A search was made for the pressure at which the mean nearest-neighbour distance of Cd3Te2Se (I-4m2) equals 2.6568 Å to within 0.0050 Å, using bond-order as implemented in LAMMPS. Only the settings 0, 1.5, 3 and 4.5 GPa can be examined, as the runs are restricted to these values.

The search begins at 0 GPa, where the value is 2.7192 Å. Because pressure usually brings the atoms closer together, a result that is too high points to the side of the range where 1.5 GPa lies, and the run at that setting gave 2.6896 Å. Drawing a straight line through the last two points suggests a setting of about 3.2 GPa. The calculation at 3 GPa, the nearest possible value, gives 2.6563 Å. That result falls within the tolerance, which brought the search to an end.